# Selection of a crystal from crystals of space group P4/mmm for a set effective electron mass

A search was made among 11 crystals of space group P4/mmm for an effective electron mass of 0.16 mₑ, within 0.02 mₑ, with each candidate calculated in turn using r2SCAN in VASP. The table below gives the minimum direct gap of every candidate, as known from previous calculations.

| candidate | minimum direct gap (eV) |
|---|---|
| KZr2BiO6 | 3.1 |
| CaTiAl2O6 | 1.0 |
| LuMgNO | 1.3 |
| Ba3Ti2SnO9 | 2.4 |
| Sr3ZrTi2O9 | 2.5 |
| LuSc2BiO6 | 2.2 |
| CsKF2 | 5.9 |
| HfSnO4 | 1.6 |
| Pb4TeSe2S | 0.4 |
| Pb2TeSe | 0.4 |
| Ba2Sn3PbO9 | 2.4 |

Among crystals of space group P4/mmm, a larger minimum direct gap had been found mostly to go with a larger effective electron mass in earlier results. The search made use of this trend.

For Ba3Ti2SnO9, the first candidate, the calculated effective electron mass was 0.70 mₑ.

To lower the result, a candidate with a smaller minimum direct gap was selected, namely Pb4TeSe2S (0.4 eV). It gave 0.15 mₑ.

This result identified the crystal that had been sought, after two runs.